Among 9 iron-doped crystals that contain selenium, a crystal with a substitution energy of 0.5 eV (tolerance 0.1 eV) was sought. Each candidate was calculated in turn with r2SCAN+rVV10 in the unnamed code. The distance to the site's neighbours of each candidate was already known from earlier calculations and is listed below.

| candidate | crystal structure | defect | mean distance to neighbours (Å) |
|---|---|---|---|
| In2Ni3Se2 | R-3m | Fe-doped, cell of 28 atoms | 2.3233 |
| InSe | R3m | Fe-doped, cell of 28 atoms | 2.8243 |
| WSe2 | P6_3/mmc | Fe-doped, cell of 24 atoms | 2.4750 |
| Zn3Hg2Se5 | R3m | Fe-doped, cell of 30 atoms | 2.4642 |
| GaCuSe2 | I-42d | Fe-doped, cell of 32 atoms | 2.4045 |
| Bi2SeO2 | I4/mmm | Fe-doped, cell of 25 atoms | 1.9800 |
| W2SeS3 | P3m1 | Fe-doped, +1% biaxial strain in the (0001) plane, cell of 24 atoms | 2.3822 |
| GaSe | P6_3/mmc | Fe-doped, cell of 32 atoms | 2.4294 |
| WMoSeS3 | P3m1 | Fe-doped, cell of 24 atoms | 2.3574 |

For iron-doped crystals that contain selenium, earlier results indicated that the substitution energy was mostly higher where the distance to the site's neighbours was larger. The search made use of this.

A first calculation for Fe-doped GaCuSe2 returned 1.0 eV. To bring the value down, a smaller distance to the site's neighbours was needed. Fe-doped In2Ni3Se2, at 2.3233 Å, was calculated and returned 0.5 eV. This crystal fulfilled the target, 0.5 eV, and the search ended after two runs.